One of 10 crystals of three elements is wanted with a minimum direct gap of 2.040 eV, within 0.060 eV. Candidates are calculated one at a time with TPSS, using VASP. Before these calculations, the crystal structures had been relaxed with a different method, rev-vdW-DF2.

The mean atomic mass of all candidates is already available and is shown below.

```
candidate,structure,mean atomic mass (u)
Bi2Te2Se,R-3m,150
WMoS4,Pmma,68
ZnSnTe2,R3m,110
B6PN5,R32,14
B6AsN5,R32,17
MoSeS,P-6m2,69
WMoTe4,P-6m2,132
TlAuI4,P2_1/c,151
Ge2Sb2Te5,P-3m1,114
MoTeSe,P-3m1,101
```

Among crystals of three elements, the mean atomic mass and the minimum direct gap tend to move in opposite directions in earlier results, so a higher mean atomic mass points to a smaller minimum direct gap. This helps decide where to look.

To start with, B6AsN5 is calculated and gives 1.741 eV.

The result falls short, which calls for a crystal with a lower mean atomic mass. The choice falls on B6PN5, at 14 u, and the calculation gives 2.058 eV.

That falls inside the tolerance, so this is the crystal the search set out to find.